This search goes through 13 crystals of three elements to find one with an effective hole mass of 0.703 mₑ within 0.060 mₑ. Candidates are calculated one by one using PBE+D3 in VASP.

We start from the band gap of each candidate, which earlier calculations provide. The table shows the values.

| candidate | band gap (eV) |
|---|---|
| In2SeS (P-6m2) | 0.45 |
| Na3IO (Pm-3m) | 2.11 |
| BiHS (P4/nmm) | 0.43 |
| ZnCd3S4 (P-43m) | 1.30 |
| Al2SeS (P-6m2) | 1.27 |
| K2BrCl (P4/mmm) | 4.62 |
| Sr2CdP2 (Ibam) | 1.01 |
| SrSnO3 (Pnma) | 1.85 |
| CsRb3H4 (Pm-3m) | 2.47 |
| Al2SeS (R3m) | 1.35 |
| Al3SbAs2 (I-4m2) | 1.14 |
| Al4Se3S (P3m1) | 1.21 |
| Mg4CdO5 (Immm) | 2.32 |

Among crystals of three elements, a larger band gap mostly goes with a larger effective hole mass, according to earlier results. That helps us decide which candidate to try.

1. The search begins with In2SeS. Its effective hole mass is 0.171 mₑ.
2. To bring the result up, we choose Al2SeS (R3m), whose band gap of 1.35 eV is larger. Its result is 0.573 mₑ.
3. The last two results give a linear estimate of about 1.64 eV for the band gap. Of the crystals still left, SrSnO3 is closest at 1.85 eV. Its result is 2.027 mₑ.

The search stops here with no hit. Judging from the results and the selection rule, the band gap of the wanted crystal should lie between 1.35 eV and 1.85 eV, and no candidate left on the list has a band gap in that window. For reference, the nearest value came from Al2SeS (R3m): 0.573 mₑ.